The question is at which share of Ti replaced by Hf the lattice parameter c of TiO2 (I4_1/amd) reaches 9.820 Å, to within 0.050 Å. Calculations with Quantum ESPRESSO 7.5 at the PBEsol level are used to answer it. Calculations are, however, available only at 0, 25, 50, 75 and 100 %, so the answer must be drawn from these settings alone.

At 75 %, the calculation yields 10.292 Å. The result lies above the target, but one run cannot indicate the direction to move. A second run at 100 % gives 10.488 Å. Taking the last two results to lie on a straight line gives an estimate of about 15 %, and the run is made at the nearest available setting, 25 %. It gives 9.836 Å. With the target met to within the tolerance, nothing further is required.